The search is for a crystal among 10 films that contain phosphorus whose ionisation energy is 5.307 eV, within 0.040 eV. Candidates are calculated one at a time with PBE in GPAW 26.7.0. The geometries come from an earlier relaxation with PBEsol. For each candidate the band gap is already known from earlier work of this kind and appears in the table that follows.

```
candidate            crystal structure                    film  band gap (eV)
Al3In2P5(100)                     Imm2                   4.0 Å            2.1
In2SbP(11-20)                      R3m                   6.5 Å            0.3
AlGa2P3(100)                      Imm2                   5.8 Å            0.4
GaIn2P3(100)                     I-4m2                   4.0 Å            1.6
GaPO4(110)                      C222_1                   9.9 Å            4.0
Ga2PN(11-20)                      P3m1                   7.0 Å            1.2
InBP2(11-20)                       R3m                   3.6 Å            1.2
Ga2In2SbAsP2(11-20)                  –  8 Å, Sb at the surface            1.3
In3SbP2(100)                     I-4m2                  10.8 Å            0.6
Al6SbAsP4(010)                      Cm                  11.9 Å            0.6
```

Previous results for films that contain phosphorus show band gap and ionisation energy rising mostly together, those with a larger band gap having a higher ionisation energy. This guides the selection.

The search starts with GaPO4(110), which gives 7.900 eV.

This is too high, so a crystal with a smaller band gap comes next: Ga2PN(11-20), with a band gap of 1.2 eV. It gives 5.323 eV.

It is thus the crystal that was looked for.